At which biaxial strain in the (100) plane does LaAgSb2 (P4/nmm) reach a strain normal to the plane of -1.850 %, within 0.200 %? We settle this with PBEsol calculations done in VASP. The setup allows runs at -2.4, -1.2, +1.2 and +2.4 % only, and nothing in between.

A first run at -1.2 % yields 0.977 %. Our current value was too high. Physics helps here: a crystal that is stretched in a plane usually gets thinner across it. That fixes the side of the next setting, +1.2 %, and the run there gave -0.927 %. The last two runs define a straight line that crosses the target at about +2.4 %. At +2.4 %, the closest setting we can use, the result is -1.896 %. The value is within the tolerance, and we stopped the search at this point, after three runs in total.